At which biaxial strain in the (0001) plane does the density of BiBr3 (P6_322) come to 5.705 g/cm³, within 0.010 g/cm³? This is answered by r2SCAN+D3(BJ) calculations carried out in VASP 6.6.1. Calculations can be carried out only at -4.5, -3, -1.5 and 0 %.

The calculation at 0 % yields 5.551 g/cm³. It is known that stretching a crystal usually lowers its density. With the current value too low, -3 % was therefore chosen next, and 5.705 g/cm³ was obtained. Since the target is reached within the tolerance, the search is complete.